### Locating the pressure at which Ta3AlCo6Ir2 (Cm) reaches a set lattice parameter a

The aim is to find the pressure at which Ta3AlCo6Ir2 (Cm) has a lattice parameter a of 8.17 Å, to within 0.01 Å. Calculations use PET-OMat-S in UPET 0.3.1. Calculations can be done at 0, 3, 6 and 12 GPa only, which sets the resolution of the answer.

We start at 0 GPa and obtain 8.25 Å. The current result is too high, and pressure usually shortens the lattice parameters. The search accordingly continues with 6 GPa and obtains 8.19 Å. The last step went the right way but not far enough, so we continue to 12 GPa. It gives 8.13 Å. Neither 6 GPa nor 12 GPa meets the tolerance, although the target of 8.17 Å lies between their results and the two settings are neighbours. The closest result is 8.19 Å, from 6 GPa. Drawing a straight line between both results gives about 8.0 GPa for the target.